## Search for the pressure that sets the band gap of La2ScInO6 (P2_1/c)

This section searches for the pressure that gives La2ScInO6 (P2_1/c) a band gap of 4.560 eV, with a tolerance of 0.010 eV. All runs use r2SCAN, as implemented in the unnamed code. Calculations are available only at 0, 3, 6 and 9 GPa.

The search begins at 9 GPa, with a result of 4.611 eV. Settings on only one side remain after the first run, at an extreme setting, returned a value that is too high. Running 6 GPa next gives 4.566 eV. With this result inside the tolerance, the search is complete after two runs.